## Finding the strain along [111] under uniaxial stress that gives YRh3C (Pm-3m) a chosen mean nearest-neighbour distance

This example asks at which strain along [111] under uniaxial stress the mean nearest-neighbour distance of YRh3C (Pm-3m) equals 2.2303 Å, to within 0.0004 Å. We answer it by calculations in the unnamed plane-wave code with r2SCAN+D3(BJ). Calculations are available only at the following settings: -1.5, 0, +1.5 and +3 %.

A first run at 0 % yields 2.2379 Å.

The value so far is too high. Since stretching a crystal usually moves its atoms apart, the next setting should lie on the side this indicates, so we try −1.5 %. It gives 2.2305 Å. The result lies within the tolerance, so no further runs are needed.